## Selecting a crystal by Debye temperature among crystals of space group Im-3m that contain iridium

Which of 8 crystals of space group Im-3m that contain iridium has a Debye temperature of 463 K, within 6 K? The Debye temperature is calculated with PET-OMAD-S in UPET, one candidate at a time.

The table lists the mean atomic mass of each candidate, which is already known.

| candidate | mean atomic mass (u) |
|---|---|
| Sc3AlIr4 | 116 |
| Al4Rh3Ir | 76 |
| ScAl3Ir4 | 112 |
| Y4CuIr3 | 124 |
| Al3GaIr4 | 115 |
| Y4Cu3Ir | 92 |
| AlGa3Ir4 | 126 |
| Al4RhIr3 | 98 |

In earlier results for crystals of space group Im-3m that contain iridium, crystals with a higher mean atomic mass mostly show a lower Debye temperature, and the candidates are chosen accordingly.

1. For the first candidate, ScAl3Ir4, the result is 404 K.
2. Since the result is too low, Al4RhIr3 is chosen for its lower mean atomic mass (98 u). It gives 420 K.
3. Y4Cu3Ir follows, as its mean atomic mass of 92 u is lower and the last result was too low. The result is 276 K.
4. Y4Cu3Ir moved the result away from the target. Mean atomic mass is evidently not the only factor, and the search continues. Since the result is too low, Al4Rh3Ir is chosen for its lower mean atomic mass (76 u). It gives 461 K.

This matches the target of 463 K within the tolerance, and after four runs the crystal sought has been found.